**Finding the biaxial strain in the (0001) plane at which DyFeCo4 (P-6m2) reaches a target density of states near the Fermi level**

For DyFeCo4 (P-6m2), the biaxial strain in the (0001) plane is sought at which the density of states near the Fermi level comes to 2.08 states/eV per atom, with a tolerance of 0.01 states/eV per atom. Each run is a PBEsol calculation in VASP. Calculations are available only at -1, -0.5, 0, +0.5 and +1 %.

The search starts at 0 %, where the result is 2.06 states/eV per atom.

A value below the target after one run leaves the direction open, so the next run is placed at -1 %. The result is 2.02 states/eV per atom.

From a linear estimate through the last two points, the target lies at about +0.50 %. The next run therefore uses +0.5 % and gives 2.08 states/eV per atom.

The result is close enough to 2.08 states/eV per atom to lie within the tolerance, so the search stops here.

The table below lists all runs described above in the order in which they were carried out.

```
strain (%)  DOS within 0.2 eV of the Fermi level (states/eV per atom)
0                                                                2.06
-1                                                               2.02
0.5                                                              2.08
```